At which isotropic strain does the shortest interatomic distance of W2C (P-3m1) come to 2.093 Å, within 0.004 Å? We find out with PBE+D3(BJ) in the unnamed plane-wave code. The runs exist for -1.47, 0, +1.75, +2.38 and +3.54 %, and for no other settings.

We begin with 0 %. This gives 2.117 Å. Here stretching the lattice lengthens the bonds. Our result is too high, so −1.47 % is the sensible next step. It yields 2.092 Å. This lies within the tolerance of the target, so the search ends. Between the runs, exactly 2.093 Å lies at about −1.411 %.